The aim is to find which of 15 crystals of space group Imm2 that contain arsenic has a minimum optical phonon frequency of 39 cm⁻¹ to within 2 cm⁻¹. Candidates are taken one at a time and calculated with PET-OMAD-S in UPET 0.3.1.

The candidates and their volume per atom, as known from earlier calculations, are these:

```
candidate     volume per atom (Å³)
In5Sb3As2                   31.919
Al2InAsP2                   22.785
Al3GaInAs5                  23.868
TaNbBiAs                    19.727
Ga2In3As2N3                 17.832
In5SbAs4                    29.436
Al3Sb2As                    26.893
Nb2AsP                      16.386
In3Sb2As                    32.349
In2B3As5                    18.422
Ga3In2Sb2As3                27.172
Ga2InAs3                    24.457
Al2Ga3Sb4As                 27.505
AlGa2As2P                   21.883
Ga3Sb2As                    26.453
```

In crystals of space group Imm2 that contain arsenic, as earlier results show, the minimum optical phonon frequency mostly decreases as the volume per atom becomes larger. This served as our guide in the search.

For Ga3Sb2As, the first candidate, the calculated minimum optical phonon frequency is 56 cm⁻¹.

Too high, so we move to a larger volume per atom. The candidate In5SbAs4 has 29.436 Å³ and gives 39 cm⁻¹.

This crystal therefore meets the requirement, which completes the search after two runs.